The question was which of 12 crystals that contain sulfur has a shear modulus of 35.5 GPa, within 3.0 GPa. I calculated the shear modulus one candidate at a time with MACE-MPA-0 in MACE 0.3.16. Earlier calculations already give the volume per atom of every candidate, listed below.

| candidate | volume per atom (Å³) |
|---|---|
| KLiTa2S6 (Cmmm) | 21.779 |
| Mg6ZnCdS8 (Cmmm) | 18.023 |
| Mg4TeSe2S (P3m1) | 27.869 |
| Ni2SeS (R-3m) | 14.250 |
| Zn3Cd2Se4S (R3m) | 25.475 |
| Mg3Cu5SeS7 (P3m1) | 20.358 |
| Pb6SeS5 (P-3m1) | 27.745 |
| HfNb3S8 (Cmmm) | 21.018 |
| SnS (rock salt) | 25.142 |
| Zn4TeSe2S (Pm) | 24.199 |
| Re2SO9 (Cmmm) | 13.410 |
| Zr2HfS3 (R32) | 17.500 |

To choose, I relied on what earlier results show for crystals that contain sulfur: where the volume per atom is larger, the shear modulus is mostly lower.

The first candidate was HfNb3S8, and its shear modulus came out as 40.2 GPa. The value was above the target. Going to a larger volume per atom meant KLiTa2S6, at 21.779 Å³, which gave 36.3 GPa. This one fits, and the search ended after two runs.